The question here is at which pressure the mean nearest-neighbour distance of Mg5ZnO6 (Cmmm) reaches 2.0864 Å, within 0.0030 Å. Calculations with SevenNet-0 in SevenNet 0.13.0 answer it. One thing to be aware of is that the setting cannot be varied freely. Runs are possible at 0, 4, 8 and 12 GPa and at no other values.

Starting at 0 GPa, the value is 2.1234 Å. The current result is too high, and pressure usually brings the atoms closer together. Putting those two together, the next setting to try was 4 GPa. It gave 2.1044 Å.

Drawing a straight line through the last two results puts the target at roughly 7.8 GPa. The closest setting I could use is 8 GPa, and it gives 2.0878 Å. At 8 GPa the result is 2.0878 Å, which is within range of 2.0864 Å. So the search ends here, after three runs.